We want to find, among 13 crystals of space group P3m1, a crystal with a bulk modulus of 27.02 GPa, allowing 1.00 GPa either way. The bulk modulus is calculated for one candidate after another with PBE+D3(BJ) in VASP.

Here is the mean nearest-neighbour distance for each candidate, as found in earlier calculations.

```
candidate	mean nearest-neighbour distance (Å)
ZrTeSe	2.75
Al2SbAs	2.52
GaTlSeS	2.54
Nb2SeS3	2.49
Ga3InSe3S	2.48
GaIn3Se4	2.62
ReWTeSe3	2.56
ZrHf2Se5S	2.64
ZrPCl	2.58
TiSeS	2.45
HgPb2TeS2	2.76
AlGaIn2Te4	2.70
WMoSe2S2	2.45
```

A useful pattern from earlier results: among crystals of space group P3m1, a larger mean nearest-neighbour distance mostly comes with a lower bulk modulus. We will use this as a guide. Starting with WMoSe2S2, we get a bulk modulus of 61.20 GPa. The result is above the target. Following the rule of thumb, we move to a larger mean nearest-neighbour distance and choose AlGaIn2Te4 (2.70 Å), which gives 25.21 GPa. To bring the value up toward the target, we try GaIn3Se4, with a smaller mean nearest-neighbour distance of 2.62 Å. The result is 27.41 GPa. This crystal matches the target closely enough, and the search is complete.